**Cd8Ni3Ir3 (C2/m): adjusting the biaxial strain in the (010) plane to reach a given density**

In this exercise we ask at which biaxial strain in the (010) plane the density of Cd8Ni3Ir3 (C2/m) reaches 10.93 g/cm³, within 0.01 g/cm³. We answer the question with PBE calculations in VASP. Keep in mind that runs are available only at 0, +0.8, +1.6 and +2.4 %, so the answer has to be one of these values.

At 0 %, where we start, the calculation gives 11.01 g/cm³.

Our current result is too high, and we know that stretching a crystal usually lowers its density. This tells us which side of the range to search, and the next run, with +0.8 %, gives 10.93 g/cm³. This lies within the tolerance of the target, so the search ends here.